Using optPBE-vdW in VASP, I searched for the pressure that gives HgS (P3_221) a lattice parameter a of 4.2419 Å, within 0.0080 Å. Only the settings 0, 0.5, 1, 1.5 and 2 GPa can be calculated here.

Starting at 0 GPa, I get 4.3338 Å.

The last result was too high. Since pressure usually shortens the lattice parameters, the target lies toward 0.5 GPa, and that run gave 4.2817 Å.

Drawing a straight line through the last two results, I expect the target at about 0.88 GPa. At 1 GPa, the nearest setting, I get 4.2392 Å.

With this, the search is done. The result is within the tolerance, and it took three runs.